**Tuning the volume per atom of GdGa3O6 (R3) by strain along [0001] under uniaxial stress**

I want to know at what strain along [0001] under uniaxial stress the volume per atom of GdGa3O6 (R3) comes to 10.584 Å³, within 0.020 Å³, and I determine this from HSE06 calculations run in the unnamed code. The settings open to me are -2.4, -1.2, 0, +1.2 and +2.4 %. Nothing in between can be run.

My first setting was 0 %, which gives 10.723 Å³. It is known that stretching a crystal usually gives it more volume. The value I have is too high, so I stepped to −1.2 % on the appropriate side and obtained 10.649 Å³.

From the last two runs, a linear estimate points to about −2.3 %, so I chose −2.4 % as the nearest available setting. It gives 10.575 Å³. That meets the target within tolerance. I ended the search after three runs.